We search for the pressure that brings the lattice parameter c of InAs (wurtzite) to 7.05 Å, within 0.01 Å, using PET-MAD-S 1.6 calculations in UPET 0.3.1. Only the settings 0, 1, 2 and 3 GPa are accessible to the calculations.

The first run, at 0 GPa, gives 7.09 Å. As the value is too high and pressure usually shortens the lattice parameters, the next run uses 1 GPa. The result is 7.05 Å. This satisfies the target within tolerance, and the search ends.